Using PBEsol as run in the unnamed plane-wave code, calculations are performed for Ga4C3 (R-3m) at several values of the biaxial strain in the (0001) plane until its in-plane stress lies within 0.7 GPa of 3.3 GPa. The calculations are possible at the settings -1.6, -0.8, +0.8 and +1.6 % and at no others.

The search begins at -1.6 %, where the result is -7.1 GPa.

So far the value is too low. Since more stretching needs more tensile stress, the next setting should lie on the side that corrects this, and -0.8 % was chosen. It gave -3.4 GPa.

Drawing a straight line through the last two runs places the target near +0.65 %. The closest setting that can be used is +0.8 %, and there the result is 3.1 GPa.

This result lies close enough to the target, so no further runs are needed.